**A screen of crystals that contain hafnium by minimum direct gap**

The task is to find, among 14 crystals that contain hafnium, one with a minimum direct gap of 2.38 eV, to within 0.10 eV. Each candidate is calculated separately with r2SCAN+D3(BJ) in the unnamed plane-wave code. Previous calculations provide the mean nearest-neighbour distance of each candidate. They are listed in the table below.

```
candidate,structure,mean nearest-neighbour distance (Å)
HfW2O8,P-3m1,1.79
HfS2,CdI2 type,2.54
ZrHf2TiO8,C222,2.00
HfPtSe3S,P3m1,2.54
Hf3SeS5,R3,2.55
HfSnS4,P-3m1,2.55
HfO2,I4_1/amd,2.06
Hf3SnO8,Immm,2.07
HfWO5,I4mm,1.86
Zr3HfS8,P-4m2,2.53
HfO2,P2_1/c,2.07
HfS2,R-3m,2.54
HfSn2Se2S4,C2/m,2.59
ZrHf2TiO8,R3m,2.13
```

For crystals that contain hafnium, previous results suggest a simple guide: where the mean nearest-neighbour distance is larger, the minimum direct gap is mostly smaller. The candidates are picked with this in mind.

1. The first candidate is HfSnS4, with a minimum direct gap of 2.04 eV.
2. That is too low, so the next candidate has a smaller mean nearest-neighbour distance: Zr3HfS8, with 2.53 Å. It gives 1.17 eV.
3. With Zr3HfS8 the value moved away from the target. The mean nearest-neighbour distance is a useful guide but not a complete one, so we continue. Since the result lies below the target, we turn to a crystal with a smaller mean nearest-neighbour distance. This is ZrHf2TiO8 (R3m), at 2.13 Å, and it gives 2.43 eV.

That is within the tolerance of the target, and this crystal is the one we wanted.